A crystal with a basal-plane thermal expansion coefficient at 300 K of 12.2 ×10⁻⁶/K within 1.0 ×10⁻⁶/K is sought among 10 crystals of space group I4_1/amd. The calculations, performed one candidate at a time, employ PET-OMAD-S in UPET.

Previously calculated values of the bulk modulus are available for all candidates and are reported in the table that follows.

```json
[
  {"candidate": "Si", "bulk modulus (GPa)": 111.6},
  {"candidate": "CaCrO4", "bulk modulus (GPa)": 75.0},
  {"candidate": "SrSi2", "bulk modulus (GPa)": 54.9},
  {"candidate": "SnO2", "bulk modulus (GPa)": 151.1},
  {"candidate": "ZrCO4", "bulk modulus (GPa)": 214.7},
  {"candidate": "AlAg", "bulk modulus (GPa)": 98.9},
  {"candidate": "NbAl", "bulk modulus (GPa)": 134.4},
  {"candidate": "YPO4", "bulk modulus (GPa)": 142.8},
  {"candidate": "TiAl", "bulk modulus (GPa)": 104.9},
  {"candidate": "TiO2", "bulk modulus (GPa)": 190.5}
]
```

Earlier results for crystals of space group I4_1/amd show that those with a higher bulk modulus mostly have a smaller basal-plane thermal expansion coefficient at 300 K. This tendency guides the choice of candidates.

The first candidate is ZrCO4, with a calculated basal-plane thermal expansion coefficient at 300 K of 6.0 ×10⁻⁶/K. This result is too low, so a crystal with a lower bulk modulus is chosen next: TiO2, with a bulk modulus of 190.5 GPa. It gives 4.8 ×10⁻⁶/K. The result for TiO2 moved away from the target, contrary to the rule of thumb, indicating that the bulk modulus is not the only factor. The search continues. With the result too low, SnO2 is selected for its lower bulk modulus (151.1 GPa). Its calculated value is -1.5 ×10⁻⁶/K. Contrary to the rule of thumb, SnO2 moved the result away from the target. Evidently the bulk modulus does not account for everything, and the search goes on. With the result too low, AlAg is selected for its lower bulk modulus (98.9 GPa). Its calculated value is 29.9 ×10⁻⁶/K. A straight line through the last two results places the target at a bulk modulus of about 128.3 GPa. Among the remaining candidates, NbAl (134.4 GPa) comes closest and gives 12.5 ×10⁻⁶/K. Accordingly, this is the crystal in question, and the search ends here.